Question: which of 14 crystals that contain molybdenum has a minimum direct gap of 1.84 eV, within 0.03 eV? The minimum direct gap is calculated with SCAN in VASP, one candidate at a time. The geometries come from a prior relaxation with PBE+D3(BJ).

For all candidates, the mean atomic mass is already available:

| candidate | mean atomic mass (u) |
|---|---|
| Mo4Se3S5 (P3m1) | 65.1 |
| Mo2SeS3 (Cm) | 61.2 |
| MoSeS (P-6m2) | 69.0 |
| MoS2 (P6_3/mmc) | 53.4 |
| W2Mo2Se5S3 (Pm) | 87.6 |
| WMoSe2S2 (P-6m2) | 83.6 |
| MoSeS (Imm2) | 69.0 |
| MoSe2 (P6_3/mmc) | 84.6 |
| MoSeS (R3m) | 69.0 |
| WMoTeSe3 (P3m1) | 107.4 |
| Mo4Te3Se5 (P3m1) | 96.8 |
| WMoSe3S (P3m1) | 91.5 |
| WMo3Se8 (Pmm2) | 92.0 |
| Mo2Se3S (P-6m2) | 76.8 |

For crystals that contain molybdenum, a higher mean atomic mass has mostly gone with a smaller minimum direct gap in earlier results, and the choice follows this.

1. The search starts with MoSeS (P-6m2), which gives 0.92 eV.
2. Too low, so next a crystal with a lower mean atomic mass: MoS2, at 53.4 u. It gives 1.82 eV.

This crystal meets the target 1.84 eV, and the search ends.